We want to find the biaxial strain in the (001) plane at which CdF2 (fluorite) has a minimum direct gap of 3.681 eV, give or take 0.009 eV. To find it, we run MS2 calculations in VASP 6.6.1. The available settings are limited to 0, +0.8, +1.6 and +2.4 %.

The first run, at +1.6 %, gives 3.707 eV. Since the value is too high and one run shows no direction, we add a run at +2.4 %. It comes out at 3.664 eV. Here the search finds no suitable setting. Neighbours +1.6 % and +2.4 % give results on either side of 3.681 eV, and both are outside the tolerance. The best we can do is +2.4 %, at 3.664 eV. Interpolating in a straight line between the two results, the target would be reached at about +2.08 %.